At which biaxial strain in the (001) plane does the strain normal to the plane of TiMo (Cmmm) equal -0.7 %, within 0.2 %? Calculations with PBE in Quantum ESPRESSO settle it. Settings are fixed in advance. They are -1.5, -0.75, +0.75 and +1.5 %, and runs are possible at these only.

A first calculation at -0.75 % gives 0.9 %. So far the result is too high. Since a crystal that is stretched in a plane usually gets thinner across it, the search moves to +0.75 %. That run gives -0.8 %. The target is met. The search ends here, after two runs.